In this example, the thickness of a film with (010) faces is sought at which the mean nearest-neighbour distance of WMoSi4 (Cmmm) reaches 2.5301 Å, within 0.0030 Å. The question is answered by calculations with PBEsol in GPAW. Runs are restricted to a fixed set of settings, namely 3.9, 7.8, 11.7 and 15.6 Å.

At 11.7 Å, the first run gives 2.5495 Å. This value is too high. From a single run it cannot be told in which direction to go, so a second run is made at 3.9 Å. It gives 2.4970 Å.

The results at 3.9 Å and 11.7 Å lie on either side of the target. The next run is therefore made at 7.8 Å, which lies between them, and 2.5282 Å is obtained. The difference from the target, 2.5301 Å, is now within the tolerance, so the search can be ended.